The question here is which of 11 crystals of space group R3 has a longitudinal speed of sound of 5.812 km/s, within 0.060 km/s. The longitudinal speed of sound is calculated for one candidate at a time with CHGNet 0.3.0 in the chgnet package. The following table lists the known mean atomic mass of each candidate.

| candidate | mean atomic mass (u) |
|---|---|
| Hf2FeNiO6 | 56.75 |
| ScMn2BiO6 | 45.98 |
| Sc2FeRuO6 | 34.28 |
| FeRuBi2O6 | 67.09 |
| AlFe2BiO6 | 44.36 |
| ScFeBi2O6 | 61.48 |
| CrFe3O6 | 31.55 |
| Ti2MnSnO6 | 36.54 |
| LaScRuBiO6 | 58.99 |
| ScFe2BiO6 | 46.16 |
| Li2TiMoO6 | 25.37 |

In earlier results for crystals of space group R3, crystals whose mean atomic mass is higher mostly have a longitudinal speed of sound that is lower, which serves as a guide for the selection. For ScFeBi2O6, the first crystal calculated, the longitudinal speed of sound is 4.235 km/s. Since the result lies below the target, a crystal with a lower mean atomic mass is taken next: Ti2MnSnO6, at 36.54 u, which gives 5.708 km/s. From the last two points, a linear estimate suggests a mean atomic mass of roughly 34.78 u. The candidate nearest to this is Sc2FeRuO6, with 34.28 u, and its result is 5.838 km/s. The result matches the target of 5.812 km/s within the tolerance, so the search stops with this crystal.